Using VASP 6.6.1 with LDA, the formation energy is calculated for one candidate at a time, to find which of 13 crystals that contain molybdenum has a value of -2.718 eV/atom, within 0.050 eV/atom.

The mean nearest-neighbour distance of each candidate is already known from earlier calculations and is listed in the table below.

```
candidate,structure,mean nearest-neighbour distance (Å)
Ta2MoCN2,Amm2,2.043
NbVMo2,F-43m,2.686
MoC,rock salt,2.158
Zr2HfMoSi4,Pm,2.529
MoAs,NiAs type,2.528
AgIrWMo,Pmm2,2.736
CuMo,WC type,2.629
PtRhMo2,Pmm2,2.700
TaMoSi3Ge,P4mm,2.626
TiMo3C4,P3m1,2.035
NbMo,P4/mmm,2.631
MoPb2,P6_222,2.935
TaMoO4,P-42_1m,1.975
```

Among crystals that contain molybdenum, a larger mean nearest-neighbour distance has mostly been found together with a higher formation energy in earlier results, so this helped decide which candidate to try next.

1. The first calculation is for TiMo3C4 and gives 0.052 eV/atom.
2. This is too high, so the next candidate has a smaller mean nearest-neighbour distance: TaMoO4, with 1.975 Å. It gives -2.692 eV/atom.

With this value inside the tolerance, this crystal is the one that was looked for.